## Matching a desired effective electron mass within crystals that contain lead

A crystal with an effective electron mass of 0.45 mₑ, within 0.02 mₑ, is sought among 12 crystals that contain lead. One candidate at a time is calculated with r2SCAN+rVV10 in VASP 6.6.1. Previous calculations give the band gap of all candidates. They are shown in the following table.

| candidate | structure | band gap (eV) |
|---|---|---|
| Ba2TiPbO6 | P4mm | 1.44 |
| ZnPb3O4 | P4mm | 1.82 |
| MgPbO2 | P4/nmm | 2.27 |
| TiSnPb2O6 | Fm-3m | 3.09 |
| Ba2TiPbO6 | P4/mmm | 1.18 |
| SnPb2O4 | P1 | 2.29 |
| Pb4Sb2Te2S5 | R-3m | 0.43 |
| PbI2 | R-3m | 2.61 |
| ZnPbSe2 | Cm | 0.86 |
| TaPb2BiO6 | Pmm2 | 1.56 |
| Pb2OF2 | C2/m | 3.11 |
| Sc2PbB2O7 | R32 | 4.53 |

For crystals that contain lead, earlier results link the band gap to the effective electron mass. Those with a larger band gap mostly have a larger effective electron mass. The search makes use of this trend.

Candidate 1 is ZnPbSe2. Its effective electron mass is 0.18 mₑ. This result is too low, so the next candidate should have a larger band gap. It is MgPbO2, with a band gap of 2.27 eV, and gives 0.44 mₑ. The crystal therefore meets the target. No further candidates were examined.